Calculations with RPBE in SIESTA 5.4.2 were used to establish the thickness of a film with (010) faces at which NbVO5 (Cm) attained a minimum direct gap of 1.835 eV, with a tolerance of 0.020 eV. Structural relaxation had been carried out beforehand with PBE, and those structures were used without change. The grid of settings comprised 3.7, 5.6, 7.5 and 9.3 Å only.

The search began at 3.7 Å, where the value was 2.284 eV. A value that was too high came from the first run, which used an extreme setting. The remaining settings all lay on one side, so 5.6 Å was taken next, with a result of 2.150 eV. Since the previous step was in the correct direction but too small, a run at 7.5 Å, further along, was carried out. It yielded 2.070 eV. The target had not yet been reached, although the last step went the right way, so the next run was made at 9.3 Å, with the result 1.827 eV. With this result inside the tolerance, the search ended.